Sought: the strain along [1-100] under uniaxial stress at which VPt3Se8 (P-3m1) has a density of 8.772 g/cm³, within 0.005 g/cm³. Calculations with PBE+D3(BJ) in GPAW 26.7.0. Only the settings -2, -1, 0, +1 and +2 % are available for runs.

The first run, at +1 %, gives 8.763 g/cm³. The result is too low, and stretching a crystal usually lowers its density. The search therefore continues with 0 %, giving 8.786 g/cm³. The target 8.772 g/cm³ lies between the results for 0 % and +1 %, yet both miss the tolerance. The nearest is +1 %, at 8.763 g/cm³. Interpolating linearly gives roughly +0.6 %.